Out of 10 crystals of space group P-3m1 that contain silicon, we look for one with a formation energy of -0.547 eV/atom, within 0.030 eV/atom, and compute the formation energy one candidate at a time with PBEsol in Quantum ESPRESSO 7.5.

Earlier calculations tell us the mean nearest-neighbour distance of all the candidates. Let us write them down.

| candidate | mean nearest-neighbour distance (Å) |
|---|---|
| CdCu2SiO4 | 1.883 |
| CaAl2Si2 | 2.599 |
| CoPt2Si6 | 2.359 |
| CoNi2Si6 | 2.292 |
| Co2RuSi6 | 2.288 |
| CoPd2Si6 | 2.359 |
| AlPd2Si2 | 2.442 |
| LiAuSi2B2 | 2.225 |
| SrCd2Si2 | 2.739 |
| MgCu2SiO4 | 1.838 |

Here the mean nearest-neighbour distance helps us. For crystals of space group P-3m1 that contain silicon, earlier results show that a larger mean nearest-neighbour distance mostly means a higher formation energy, so we pick candidates accordingly. We try SrCd2Si2 first and find -0.026 eV/atom. Since we're above the target, we try CoPt2Si6, with its smaller mean nearest-neighbour distance of 2.359 Å. It gives -0.530 eV/atom. So this is the crystal we are looking for, and we stop after two runs.